## Selecting from crystals of space group P-3m1 by volume per atom

The question is which of 13 crystals of space group P-3m1 has a volume per atom of 9.8 Å³. A tolerance of 0.6 Å³ is allowed. Each candidate is calculated one at a time with PBE in VASP. Below, each candidate appears with its known mean atomic mass.

| candidate | mean atomic mass (u) |
|---|---|
| SnBi2O | 138 |
| NaH | 12 |
| CaLi2O2 | 17 |
| In3H2 | 69 |
| Be2H3O | 6 |
| Ti4RuC | 51 |
| GeSn5 | 111 |
| LiMg2Sn2 | 59 |
| TmOsH | 120 |
| Na2Pd | 51 |
| Pb4H | 166 |
| In7S | 104 |
| Hf2W2TeS | 147 |

For crystals of space group P-3m1, mean atomic masses and volumes per atom mostly rise together in earlier results. So a higher mean atomic mass points to a larger volume per atom. The choice follows this rule.

1. The first calculation is for TmOsH. It yields 14.3 Å³.
2. This is too high. So a crystal with a lower mean atomic mass comes next. That is In3H2, with a mean atomic mass of 69 u. It gives 18.9 Å³.
3. In3H2 did not behave as expected. Its value moved away from the target. The mean atomic mass alone does not decide the result. We continue. Since the value is too high, the next choice is Be2H3O, with a lower mean atomic mass of 6 u. The calculation returns 10.2 Å³.

This crystal is the one we were looking for. The search ends.